### Tuning the band gap of GaAlAs2 (P3m1) by varying the biaxial strain in the (0001) plane

A value of the biaxial strain in the (0001) plane is looked for at which the band gap of GaAlAs2 (P3m1) lies within 0.02 eV of 0.90 eV. The calculations are done in VASP 6.6.1 with AM05. For this question, the settings at which runs can be carried out are -2, -1, 0, +1 and +2 %, and no others.

To begin with, a calculation is made at 0 %. It gives 0.73 eV. Here the result lies too low. To find out which way to go, a second run is needed, and it is made at +2 %. A value of 0.49 eV is obtained. The next setting is found with a straight line through the last two runs, which meets the target at about −1.4 %. At −1 %, the nearest setting available, a value of 0.83 eV is obtained. A linear estimate from the last two runs puts the target at about −1.6 %. Since the nearest setting that can be used is −2 %, the next run is made there. It gives 0.91 eV. This is within the tolerance, so the search is complete.